### Search among crystals that contain molybdenum for a wanted Young's modulus

Of 12 crystals that contain molybdenum, which reaches a Young's modulus of 444.38 GPa (tolerance 10.00 GPa)? Each candidate is calculated in turn with PET-MAD-S 1.6 in UPET.

Earlier calculations give the following formation energy for the candidates.

| candidate | structure | formation energy (eV/atom) |
|---|---|---|
| Ta5MoC6 | P-3m1 | -0.596 |
| HfNb2MoN4 | Pmm2 | -1.258 |
| TaMo | CsCl type | -0.210 |
| Al3Mo2 | I4/mmm | -0.122 |
| HfNbMo2 | P2/m | -0.001 |
| NbMo5 | Cmmm | -0.022 |
| Nb2MoCN2 | P3m1 | -0.902 |
| Nb5MoN6 | P-31m | -1.057 |
| TaNbMo3 | Cm | -0.103 |
| TiMoN2 | C2/m | -1.154 |
| TaWMo2 | Heusler | -0.129 |
| W2MoN3 | P-62m | -0.280 |

Guide for the search: in crystals that contain molybdenum, earlier results pair a higher formation energy mostly with a lower Young's modulus.

1. First run on TiMoN2: 406.66 GPa.
2. Being below the target, this result points to a crystal with a lower formation energy. HfNb2MoN4, whose formation energy is -1.258 eV/atom, gives 439.12 GPa.

This crystal meets the target within tolerance, found after two runs. End of search.